I wanted one of 9 crystals of space group R32 with an effective hole mass of 0.93 mₑ, within 0.04 mₑ. The candidates were calculated one by one with r2SCAN+rVV10 in the unnamed plane-wave code.

For each candidate, the minimum direct gap is already available from earlier calculations:

| candidate | minimum direct gap (eV) |
|---|---|
| BaHfAl2O6 | 3.82 |
| BaGeO3 | 1.78 |
| B6AsN5 | 2.07 |
| PbGeO3 | 1.43 |
| HfAl2PbO6 | 3.61 |
| MgHfAl2O6 | 4.52 |
| Al6AsN5 | 1.05 |
| Ga6AsN5 | 0.41 |
| GeSnO3 | 0.55 |

The earlier results for crystals of space group R32 point to a trend: a larger minimum direct gap mostly goes along with a larger effective hole mass. That's what guides the choice here. The first candidate is Ga6AsN5, and its effective hole mass comes out at 0.32 mₑ. That's below the target. Next is B6AsN5, whose minimum direct gap is larger at 2.07 eV, and it gives 0.45 mₑ. Too low means going to a larger minimum direct gap. For HfAl2PbO6 (minimum direct gap 3.61 eV) the result is 1.26 mₑ. After three runs, I have to report that the search came up empty. The results and the search rule both point to a minimum direct gap somewhere between 2.07 eV and 3.61 eV, and there's no untried candidate in that interval. HfAl2PbO6's value of 1.26 mₑ was the nearest we got.